## SrTiO3 (P6_3/mmc): determination of the biaxial strain in the (0001) plane that yields a specified minimum direct gap

This section determines the biaxial strain in the (0001) plane required for SrTiO3 (P6_3/mmc) to reach a minimum direct gap of 4.03 eV within 0.01 eV. All runs were performed in the unnamed plane-wave code at the PBE0 level. The crystal structures used here had previously been relaxed with PBEsol. Of all conceivable settings, runs are possible only at 0, +1.2, +2.4 and +3.6 %.

An initial calculation at +3.6 % resulted in 3.87 eV.

A value that was too low was obtained with the first run, which used an extreme setting. Settings on one side only are left to be tried. +1.2 % was run next and yielded 4.03 eV. The target of 4.03 eV is thereby met within the tolerance, and the search was stopped.